For AlP (wurtzite), we need the biaxial strain in the (11-20) plane at which its mean nearest-neighbour distance comes to 2.350 Å within 0.002 Å. We find it with r2SCAN runs in VASP. We can run at -3.6, -2.4, -1.2 and 0 % only.

At 0 %, the first result is 2.367 Å.
The value so far is too high. Since stretching a crystal usually moves its atoms apart, the next run uses −1.2 %, which gives 2.351 Å.
With 2.351 Å at −1.2 %, the target of 2.350 Å is met after two runs.